Dependence of the minimum direct gap of BaSnO3 (cubic perovskite) on biaxial strain in the (001) plane

Calculations with PBEsol in VASP were used to find the biaxial strain in the (001) plane at which BaSnO3 (cubic perovskite) has a minimum direct gap of 1.48 eV, within 0.03 eV. Only the settings -3, -2, -1 and 0 % can be computed.

A first calculation at 0 % yielded 1.31 eV.

Starting at the limit of the range, the first run gave too low a value. The remaining settings all lie on one side of it. Of these, -1 % comes next. Its run gives 1.48 eV.

This meets the tolerance. In total, the search required two runs.